Locating a prescribed surface energy among films that contain indium

A search was undertaken among 12 films that contain indium for a surface energy of 0.59 J/m², within 0.04 J/m². Candidates are treated individually, with r2SCAN in VASP. Earlier calculations give the following values of the mean nearest-neighbour distance for the candidates.

| candidate | crystal structure | film | mean nearest-neighbour distance (Å) |
|---|---|---|---|
| InSb(11-20) | wurtzite | 9.4 Å | 2.8157 |
| GaInTe2(11-20) | R-3m | 4.3 Å | 2.8721 |
| InN(001) | rock salt | 9.3 Å | 2.3160 |
| In3AsPN(010) | Cm | 6.1 Å | 2.2800 |
| InI(010) | Cmcm | 12.4 Å | 3.2048 |
| ScInO3(0001) | R-3 | 9.6 Å | 2.0646 |
| Ga2In2SbAs3(010) | Cm | 8.4 Å | 2.5284 |
| In3AsP2(11-20) | P3m1 | 8.4 Å | 2.5459 |
| InAs(110) | zinc blende | 6.4 Å | 2.6335 |
| InTlTe2(101) | I4/mcm | 10.9 Å | 2.9105 |
| GaInAsN(11-20) | R3m | 3.6 Å | 2.0851 |
| Al3GaIn2As3P3(010) | Cm | 18.2 Å | 2.4058 |

For films that contain indium, a larger mean nearest-neighbour distance has mostly been accompanied by a lower surface energy in earlier results. This relation is used to direct the search. The search started from InN(001), for which the calculated surface energy is 0.99 J/m². As the value is too high, the search moved to a larger mean nearest-neighbour distance, taking InAs(110) (2.6335 Å). The outcome was 0.61 J/m². This crystal meets the requirement, and the search is accordingly closed.